The task is to find, among 14 crystals of space group R-3m, one with a longitudinal speed of sound of 3.237 km/s ± 0.200 km/s. Candidates are calculated one by one with PET-OMAD-S in UPET 0.3.1.

The mean atomic mass of each candidate is already known:

```
candidate	mean atomic mass (u)
Zn4C3	42.51
Bi3Sb2Te5	150.85
TaAl2B6	33.31
ZrVN2	42.55
TiTa2B6	52.74
MgHfAs2	88.16
Ca2AsI	70.49
LaHfN2	86.35
Zn2GaIn3O8	48.07
Al2Cu5Ag	59.95
KYS2	48.03
GaInSb2	107.02
Si2B13	13.11
LiYSe2	63.45
```

For crystals of space group R-3m, earlier results link mean atomic mass and longitudinal speed of sound. A higher mean atomic mass usually comes with a lower longitudinal speed of sound. The next candidate is chosen on this basis.

The search starts with KYS2, whose longitudinal speed of sound is 5.092 km/s. That is too high. The next candidate has a higher mean atomic mass. It is Ca2AsI, at 70.49 u, and it gives 3.766 km/s. Joining the last two results with a straight line gives a target mean atomic mass of about 79.45 u. Next is LaHfN2, the closest left at 86.35 u. It gives 5.447 km/s. This is a step away from the target, contrary to the rule of thumb. The mean atomic mass of LaHfN2 did not predict it well. The search continues. Since the result is too high, the next candidate should have a higher mean atomic mass. We take Bi3Sb2Te5 (150.85 u) and get 2.795 km/s. Since this falls short of the target, the search moves to a lower mean atomic mass. GaInSb2 has 107.02 u and gives 3.294 km/s. This is the crystal sought. The search took five runs.